I wanted to find the biaxial strain in the (0001) plane at which the volume per atom of HfNCl (R-3m) reaches 17.151 Å³, within 0.020 Å³, using PBE+D3(BJ) calculations in VASP 6.6.1. Calculations can be carried out at 0, +0.5, +1 and +1.5 % and at no other setting.

The first run, at 0 %, gave 16.845 Å³. The value so far is too low. Since stretching a crystal usually gives it more volume, I moved to +1 %, which gave 17.057 Å³. The linear estimate from the two latest runs is +1.44 %. Taking the nearest setting, +1.5 %, I obtained 17.162 Å³. The result lies within the tolerance of the target, so no further runs are needed.